A maximum zone-centre phonon frequency without LO shift of 867 cm⁻¹, to within 20 cm⁻¹, is sought among 11 crystals that contain titanium. One candidate at a time is calculated with PBEsol in Quantum ESPRESSO. The table below lists the candidates together with their volume per atom, as obtained in earlier calculations.

| candidate | structure | volume per atom (Å³) |
|---|---|---|
| Sc2Ti2O7 | C2/m | 13.0 |
| TiSi2 | Cmcm | 13.9 |
| Ti3Hg | Pm-3n | 16.8 |
| TiRhAs | half-Heusler | 16.5 |
| Ti2Si3C5 | P3m1 | 11.3 |
| SrTi2PbO6 | Amm2 | 12.1 |
| K2TiCl6 | Fm-3m | 25.4 |
| TiGeO3 | R-3 | 14.0 |
| TiAl2Ru3 | P4/mmm | 13.5 |
| TiVGe2 | Pmmm | 14.7 |
| TiMoN2 | P-6m2 | 9.6 |

Among crystals that contain titanium, those with a larger volume per atom have mostly been found to have a lower maximum zone-centre phonon frequency without LO shift. The choice is guided accordingly. A first calculation is made for TiVGe2, giving 364 cm⁻¹. Since the result is too low, a smaller volume per atom is required. The candidate Ti2Si3C5 (11.3 Å³) gives 852 cm⁻¹. The crystal looked for is thus identified, its result matching the target of 867 cm⁻¹.